### Among films with (010) faces that contain sulfur: a crystal with a specified ionisation energy

This brief searches 10 films with (010) faces that contain sulfur for an ionisation energy of 5.785 eV within 0.060 eV. Candidates are calculated one by one with PBE in VASP 6.6.1.

Below is the band gap of each candidate, taken from earlier calculations.

| candidate | crystal structure | film | band gap (eV) |
|---|---|---|---|
| Zn3TeSeS(010) | Cm | 4.1 Å | 2.534 |
| ZnCdHgS3(010) | Cm | 6.1 Å | 1.552 |
| Zn3Be3Se2S4(010) | Cm | 5.6 Å | 2.326 |
| Cd4SeS3(010) | Cm | 10.6 Å | 1.619 |
| ScInS3(010) | Cm | 3.8 Å | 2.167 |
| SbAsTe2S(010) | C2/m | 8.1 Å | 0.971 |
| BaSeS(010) | Cc | 9.8 Å | 1.280 |
| Cd3HgSe2S2(010) | Cm | 10.8 Å | 1.163 |
| Ge4SnTe4S(010) | Cm | 4.2 Å | 0.869 |
| InCuSeS(010) | Cc | 4.1 Å | 1.335 |

Earlier results suggest that, within films with (010) faces that contain sulfur, the ionisation energy is mostly higher where the band gap is larger. This informs the next choice. Starting with InCuSeS(010), the calculated ionisation energy is 5.377 eV. That is too low. The next candidate has a larger band gap: Cd4SeS3(010) (1.619 eV), which gives 5.961 eV. By a linear estimate, the target corresponds to a band gap of about 1.533 eV. Of the remaining candidates, ZnCdHgS3(010) is closest at 1.552 eV. Its result is 5.844 eV. That matches the target of 5.785 eV within the tolerance, so this is the crystal looked for, found after three runs.